The aim is to find, among 13 films that contain aluminium, one whose work function comes to 4.67 eV, within 0.03 eV. I ran PBEsol in GPAW 26.7.0 for one candidate at a time.

From earlier calculations I already have the mean nearest-neighbour distance of every candidate. They are listed here:

| candidate | crystal structure | film | mean nearest-neighbour distance (Å) |
|---|---|---|---|
| Al2GaCu2(11-20) | P3m1 | 4.1 Å | 2.49 |
| HfAlRu2(110) | – | 9 Å, Al at the surface | 2.62 |
| ZnAl2HgPd2(110) | – | 8 Å, Hg at the surface | 2.53 |
| AlCoCu3(001) | – | 10 Å, Co at the surface | 2.43 |
| ZrAlCu(001) | – | 11 Å, Al at the surface | 2.67 |
| La2Al6NiCu(100) | – | 8 Å, Ni at the surface | 2.56 |
| Al4Ga5In(10-10) | – | 8 Å, In at the surface | 2.79 |
| Al3Cd2B10(11-20) | – | 8 Å, Cd at the surface | 1.92 |
| BaAlSi(11-20) | P-6m2 | 6.4 Å | 2.75 |
| Al3NiCu2(10-10) | P-3m1 | 3.6 Å | 2.44 |
| Ti2AlSi3(010) | Amm2 | 5.4 Å | 2.56 |
| Mn2AlB2(100) | Cmmm | 7.2 Å | 2.00 |
| AlFeCoNi(110) | P4mm | 4.1 Å | 2.35 |

Earlier results show that, among films that contain aluminium, a larger mean nearest-neighbour distance mostly goes with a smaller work function. This guided which candidate I tried next. I started with AlFeCoNi(110), whose work function came out as 4.82 eV. Too high. I picked AlCoCu3(001) next, with a larger mean nearest-neighbour distance of 2.43 Å, and obtained 4.64 eV. This crystal is the one I was looking for, so the search ends here.